Crystals that contain rubidium: screening by density

For 10 crystals that contain rubidium, the question is which one has a density of 3.77 g/cm³ within 0.07 g/cm³. Runs use PET-OMat-S+D3(BJ) with UPET 0.3.1, one crystal at a time. Candidates listed with their known mean atomic mass:

\begin{tabular}{lrr}
\hline
candidate & structure & mean atomic mass (u) \\
\hline
RbBe2BO3F2 & R32 & 22.26 \\
RbKLa2S4 & C2/m & 66.33 \\
RbKLa2Se4 & C2/m & 89.78 \\
CsRbGa2BrCl5 & Imm2 & 61.50 \\
Rb2GeSnIBr5 & Pmmm & 88.87 \\
Rb2ScTlCl6 & Fm-3m & 63.30 \\
RbKH2 & P4/mmm & 31.65 \\
RbKIBr & P4/mmm & 82.84 \\
Rb2SnBr6 & Fm-3m & 85.45 \\
RbKLa2Te4 & C2/m & 114.10 \\
\hline
\end{tabular}

In earlier results for crystals that contain rubidium, those whose mean atomic mass is higher mostly have a higher density. The selection follows this rule, restricted to crystals that contain rubidium.

Starting with RbKLa2Se4, the calculated density is 4.60 g/cm³. This is too high, so a crystal with a lower mean atomic mass is next: CsRbGa2BrCl5, with 61.50 u. It gives 3.50 g/cm³. The last two results, joined by a straight line, point to a mean atomic mass of about 68.44 u. Of the remaining crystals, RbKLa2S4 (66.33 u) is nearest, with 3.78 g/cm³. The search stops here, since this crystal meets the target. Total: three runs.